Question: which of the 11 crystals of three elements reaches a Young's modulus of 93 GPa, within 4 GPa? It is answered by calculating one candidate at a time with rev-vdW-DF2 in CP2K 2026.2.

Given data: the mean nearest-neighbour distance of every candidate, taken from earlier calculations.

| candidate | mean nearest-neighbour distance (Å) |
|---|---|
| Sc2ZnPd (Heusler) | 2.867 |
| Si2SnC (Fmm2) | 2.008 |
| La4Se3S (Pm-3m) | 3.025 |
| Pt3Te4Se2 (R3) | 2.659 |
| Li2InAg (F-43m) | 2.852 |
| Sc2AlN3 (P-3m1) | 2.166 |
| CsCdBr3 (cubic perovskite) | 3.009 |
| WSeS (P-6m2) | 2.485 |
| ZnCd3Te4 (P3m1) | 2.793 |
| WMo3Te8 (Imm2) | 2.755 |
| TaNbS4 (P-6m2) | 2.475 |

Earlier results for crystals of three elements show that those with a larger mean nearest-neighbour distance mostly have a lower Young's modulus. This guides the choice of the next candidate.

For ZnCd3Te4, the first candidate, the calculation gives 37 GPa. That is too low, so a crystal with a smaller mean nearest-neighbour distance comes next: Pt3Te4Se2, with a mean nearest-neighbour distance of 2.659 Å. It gives 78 GPa. Below the target: a smaller mean nearest-neighbour distance is needed, and TaNbS4, at 2.475 Å, gives 93 GPa. Since this result meets the target within the tolerance, this crystal is the answer.